**A target volume per atom among crystals of space group Cc**

The goal is to find, among 9 crystals of space group Cc, a crystal with a volume per atom of 21.17 Å³. A deviation of 0.30 Å³ is accepted. The volume per atom of each candidate is computed separately with HSE06 in the unnamed plane-wave code. The known mean atomic mass of each candidate is given in the following table.

\begin{tabular}{lr}
\hline
candidate & mean atomic mass (u) \\
\hline
GaCuTeS & 73 \\
TiGeN2O & 33 \\
MgZn3Se4 & 67 \\
TiGeP2O & 40 \\
InCuSeS & 72 \\
Ga2TeSeS & 76 \\
GaCdCuS3 & 57 \\
CdAg2SnTe3S & 108 \\
GaCuSeS & 61 \\
\hline
\end{tabular}

For crystals of space group Cc, earlier results link the mean atomic mass and the volume per atom. Where the mean atomic mass is higher, the volume per atom is mostly larger. This guides the selection. We start with CdAg2SnTe3S. The calculation gives 31.57 Å³. This is too high. A crystal with a lower mean atomic mass is next: GaCdCuS3, with 57 u. It gives 20.98 Å³. The tolerance is met by this crystal. The search took two runs in total.